Here the aim was a maximum zone-centre phonon frequency without LO shift of 650 cm⁻¹, within 10 cm⁻¹, among 12 crystals that contain tantalum. Each candidate was calculated in turn at the PET-OMat-S level in UPET 0.3.1.

As a starting point, the following table gives the volume per atom of each candidate from earlier calculations.

| candidate | structure | volume per atom (Å³) |
|---|---|---|
| ZrTa3Si4 | Pmm2 | 16.68 |
| TaCrAl10 | P312 | 15.58 |
| KLaTaFeO6 | F-43m | 12.41 |
| TiTa2C2 | R-3m | 12.51 |
| TaPb2BiO6 | C2/m | 15.44 |
| TaMoN | R3m | 12.80 |
| TaNbSi2 | Pmmm | 15.93 |
| Ta2VMoSi8 | P4/mmm | 13.99 |
| TiTa2NbO8 | Pmmm | 11.85 |
| ScTaRu2Si2 | Pmn2_1 | 15.42 |
| Ti2TaC2N | P-3m1 | 10.38 |
| TaAlCoIr | P4mm | 13.96 |

Guided by earlier results for crystals that contain tantalum, candidates were chosen on the basis that a larger volume per atom mostly goes with a lower maximum zone-centre phonon frequency without LO shift among them. We began with TaAlCoIr, whose maximum zone-centre phonon frequency without LO shift comes out as 344 cm⁻¹. With the value below the target, we turned to Ti2TaC2N, whose volume per atom is smaller at 10.38 Å³, giving 648 cm⁻¹. Accordingly, this is the crystal being sought, found after two runs.